Matching a set longitudinal speed of sound within crystals of space group Fmm2 that contain sulfur

Among 10 crystals of space group Fmm2 that contain sulfur, a longitudinal speed of sound of 5.1 km/s (tolerance 0.1 km/s) is sought. Each candidate is calculated in turn with PBEsol using the unnamed code.

Candidates and their mean nearest-neighbour distance, from prior calculations:

```
candidate,mean nearest-neighbour distance (Å)
MgCu2SiSe2S2,2.2573
GaCd2AgSe2S2,2.4123
ZnCu2PbSe2S2,2.3508
CdAg2GeSe2S2,2.3825
MgAg2GeSe2S2,2.3702
Mg2ZnHgTe2S2,2.4840
Cu2HgSiSe2S2,2.2781
CdCu2SiSe2S2,2.2714
Zn2AlAgSe2S2,2.3472
Ag2HgGeSe2S2,2.3885
```

For crystals of space group Fmm2 that contain sulfur, previous results link a larger mean nearest-neighbour distance to a lower longitudinal speed of sound in most cases, which informs the next choice.

Starting with Cu2HgSiSe2S2 gives a longitudinal speed of sound of 4.3 km/s. The value is below the target, so MgCu2SiSe2S2 comes next. Its mean nearest-neighbour distance, 2.2573 Å, is smaller, and its result is 5.1 km/s. This crystal meets the criterion, so no further candidates are checked.